**Finding among crystals of space group R-3m a crystal with a given effective electron mass**

The target is an effective electron mass of 0.94 mₑ, within 0.03 mₑ, and the candidates are 14 crystals of space group R-3m. Calculations with PBE in CP2K are run for one candidate after another.

The table below lists the minimum direct gap of each candidate, taken from earlier calculations.

```
candidate       minimum direct gap (eV)
Li4AgBr5                            2.9
KLaCl4                              4.8
NaYF4                               6.8
Li4NCl                              1.9
Zr5SiN8                             0.9
Li5BrCl4                            5.0
SrCa2Zr2Nb2O12                      2.1
Y2ScAlN4                            1.3
Ba2IN                               1.1
CsPt2Se3                            1.0
Zr3HfO8                             3.7
MgCN2                               4.6
Pb5Te2S3                            0.6
Rb2Al2SO3                           3.1
```

The choice of candidates is guided by earlier results for crystals of space group R-3m: there, a larger minimum direct gap mostly comes with a larger effective electron mass.

For the first candidate, Pb5Te2S3, the calculation gives 0.14 mₑ.

The result is below the target. The search therefore moves to a crystal with a larger minimum direct gap, Zr3HfO8 (3.7 eV), which gives 0.90 mₑ.

By a straight line through the two latest results, the target lies near a minimum direct gap of 3.9 eV. So next is MgCN2, at 4.6 eV: 0.93 mₑ.

That meets the target of 0.94 mₑ within the tolerance, and the search stops after three runs.